## Finding the biaxial strain in the (0001) plane that gives ZnCdTe2 (P3m1) its wanted mean nearest-neighbour distance

The task: find the biaxial strain in the (0001) plane that gives ZnCdTe2 (P3m1) a mean nearest-neighbour distance of 2.7381 Å, within 0.0010 Å. We use PBE in SIESTA. The available runs use -2.4, -1.6, -0.8 and 0 %, and nothing lies in between.

The first run, at 0 %, gives 2.7596 Å.
At this point the value is too high. The next run uses -1.6 %, because stretching a crystal usually moves its atoms apart, and it gives 2.7454 Å.
A linear estimate from the last two runs puts the target near -2.42 %. We run the nearest available setting, -2.4 %, and obtain 2.7380 Å.
This lies within the tolerance, so the search stops after three runs.